The question is at which share of S replaced by O the density of Lu2S3 (R-3c) reaches 8.9 g/cm³, within 0.2 g/cm³. I answered it with PBEsol calculations in the unnamed code. You can't pick an arbitrary value here. Runs are possible only at 0, 16.7, 66.7, 83.3 and 100 %.

At 0 % the result is 6.4 g/cm³. Since the opening run sat at an extreme of the available settings and fell short, there is only one direction left to go. The next choice is therefore 66.7 %, which gives 8.6 g/cm³. The linear estimate through the last two runs is about 76 %. Running the nearest setting, 83.3 %, gives 9.0 g/cm³. The result is within the tolerance around the target, which ends the search after three runs.